We ask which of 13 crystals that contain niobium has a mean nearest-neighbour distance of 2.05 Å, within 0.03 Å. We compute the mean nearest-neighbour distance for one candidate at a time with MACE-MPA-0 in MACE. The mean atomic mass is already known for every candidate, as listed below.

| candidate | mean atomic mass (u) |
|---|---|
| ScNbBr2N2 (P-6m2) | 54.3 |
| Nb4PBr (P4mm) | 80.4 |
| NbZn2 (cubic Laves) | 74.6 |
| LiZrNbCu (Pmm2) | 63.7 |
| NbVWSi6 (Fmm2) | 55.1 |
| HfTiNbN3 (Imm2) | 60.2 |
| Li2NbOsN6 (R-3) | 38.1 |
| Nb2MoCN2 (I4/mmm) | 53.6 |
| NbAlO4 (P-4m2) | 30.6 |
| CsNbO3 (P4mm) | 54.8 |
| NbCrCN (R3m) | 42.7 |
| NbAu (P4/nmm) | 144.9 |
| ZrNb3 (Cmmm) | 92.5 |

Previous results on crystals that contain niobium indicate that the mean nearest-neighbour distance is mostly larger where the mean atomic mass is higher. The search relies on this trend. CsNbO3 is calculated first. The result is 2.16 Å. Since the value is above the target, we try NbCrCN, with a lower mean atomic mass of 42.7 u. This gives 2.07 Å. This lies within the tolerance, so this crystal is the one looked for.